At which share of O replaced by S does the density of MgO (rock salt) come to 3.56 g/cm³, within 0.04 g/cm³? Calculations with PBE+D3(BJ) in Quantum ESPRESSO 7.5 are used to answer this. Calculations are available only at the following settings: 0, 25, 50 and 100 %.

Starting at 100 %, the result is 2.73 g/cm³.
The first run was made at a setting at one end of the range, and its value was too low, so only settings on one side remain. The next run therefore uses 50 %, which gives 2.94 g/cm³.
The step was in the right direction but fell short. A run further on, at 25 %, yields 3.17 g/cm³.
This is closer, but not yet close enough, so 0 % is tried next, further in the same direction. It gives 3.59 g/cm³.
This value is acceptable, being within the tolerance, and the search concludes with four runs in all.
Between the runs, interpolation puts exactly 3.56 g/cm³ at about 1.8 %.